**Looking through crystals of space group Pmm2 for the right net spin moment per atom**

The task is to find which of 9 crystals of space group Pmm2 has a net spin moment per atom of 0.212 μB, within 0.040 μB. We shall calculate the net spin moment per atom with LDA in GPAW, taking one candidate after another. Note for beginners: the structures were not relaxed with the same method. That step was done beforehand with PBEsol.

Before we begin, it helps to look at the density of states near the Fermi level of each candidate, known from earlier calculations.

| candidate | DOS within 0.2 eV of the Fermi level (states/eV per atom) |
|---|---|
| CoCu2Ag | 0.89 |
| Co2NiAg | 1.21 |
| GaCuSn2O6 | 0.17 |
| Co3Ni2Pt3 | 1.24 |
| InCuSn2O6 | 0.22 |
| Co5CuSn2 | 1.48 |
| ZrTiCr2N4 | 0.31 |
| Mn2CuAgP2 | 0.37 |
| KVTeO | 0.36 |

Among crystals of space group Pmm2, a higher density of states near the Fermi level has mostly gone with a larger net spin moment per atom in earlier results, and this helps us decide what to try next.

1. We begin with Co3Ni2Pt3, which gives a net spin moment per atom of 0.906 μB.
2. Since the value is too high, we look for a lower density of states near the Fermi level. ZrTiCr2N4 has 0.31 states/eV per atom, and its result is 0.516 μB.
3. Too high. Following the rule of thumb, we move to a lower density of states near the Fermi level and try GaCuSn2O6 (0.17 states/eV per atom), which gives 0.013 μB.
4. The last two results define a straight line that reaches the target at a density of states near the Fermi level of about 0.23 states/eV per atom. InCuSn2O6, with 0.22 states/eV per atom, is the closest of the remaining crystals, and it gives 0.021 μB.

Here the search finishes, and it has not turned up the crystal we wanted. Based on our results and on the rule used to choose candidates, a density of states near the Fermi level between 0.22 states/eV per atom and 0.31 states/eV per atom would be expected, but none of the candidates still untried has one. Of everything we computed, InCuSn2O6's value of 0.021 μB was the closest.